# Finding the biaxial strain in the (111) plane that gives Si (diamond) a target volume per atom

At which biaxial strain in the (111) plane does the volume per atom of Si (diamond) come to 19.51 Å³, within 0.06 Å³? This is determined here with PET-OMAD-S calculations carried out in UPET 0.3.1. Runs can be carried out only at -2, -1, 0, +1 and +2 %, so the answer has to be found among these settings.

As a starting point, a run at 0 % yields 20.05 Å³.

Stretching a crystal usually gives it more volume, as is known from physics. With the current value too high, this fixes the side on which the next setting lies, and -1 % was therefore run. Its result was 19.77 Å³.

A linear estimate from the last two points puts the target at roughly -1.9 %. The next run is therefore made at -2 %, the nearest available setting, and gives 19.48 Å³.

With this result the target of 19.51 Å³ is met within the tolerance, and the search ends.